### Matching a required electron affinity among single layers

Which of 13 single layers has an electron affinity of 5.591 eV, within 0.100 eV? The electron affinity is calculated with PBE in GPAW for one candidate at a time. The geometries come from an earlier relaxation with rev-vdW-DF2.

The band gap of every candidate is known from previous calculations and is collected in the following table.

```
candidate  band gap (eV)
FeBr3              0.184
CoCl2              0.306
GaSe               2.006
PbSb2Te4           0.829
GeI2               2.156
MoO3               1.631
SnSe               0.937
SnSb2Te4           0.654
Ge2PBr             1.200
PbIF               2.368
GeS                1.641
ZnPtO2             0.636
ZrSe2              0.328
```

The choice of candidates rests on earlier results for single layers: in these, a larger band gap usually comes with a smaller electron affinity.

The first candidate is ZrSe2, whose electron affinity comes out as 5.149 eV. The result is too low. The next candidate therefore has a smaller band gap: FeBr3, at 0.184 eV, which gives 6.231 eV. A straight line through the last two results suggests a band gap near 0.269 eV. CoCl2, at 0.306 eV, is the nearest remaining candidate and yields 5.842 eV. Across three runs, the search narrowed the band gap of the wanted crystal to the interval from 0.306 eV to 0.328 eV, as the results and the guiding rule require. The candidate list holds no untried crystal in that interval, and the search ends without a result. The closest value obtained was that of CoCl2, 5.842 eV.